Here is our question. At which share of S replaced by Se does the density of LaS (rock salt) reach 5.56 g/cm³, within 0.04 g/cm³? We answer it with r2SCAN calculations in the unnamed plane-wave code. Only the following settings can be chosen for a run: 0, 25, 50, 75 and 100 %.

Our starting point is 100 %. There the calculation gives 6.35 g/cm³. The first run sat at one end of the range of settings, and its result came out too high. That leaves settings on one side only. The next run, at 50 %, gives 5.97 g/cm³.

The result got closer to the target. It still has not reached it. We go on to 25 % and get 5.77 g/cm³. We moved in the right direction, but not far enough. The next run is further on, at 0 %. It gives 5.56 g/cm³. The result is close enough to the target of 5.56 g/cm³. We can stop the search now.